The question for KNO3 (R3m) is which pressure gives a volume per atom of 12.38 Å³ within 0.20 Å³. Runs with PET-MAD-S 1.6+D3(BJ) in UPET settle it. Calculations can be done at 0, 4, 8 and 16 GPa only, which sets the resolution of the answer.

The search begins at 0 GPa, which gives 14.41 Å³.

The value so far is too high. Since pressure lowers the volume per atom, the next run moves to 4 GPa. It gives 12.50 Å³.

With this, the target is met and the search is complete.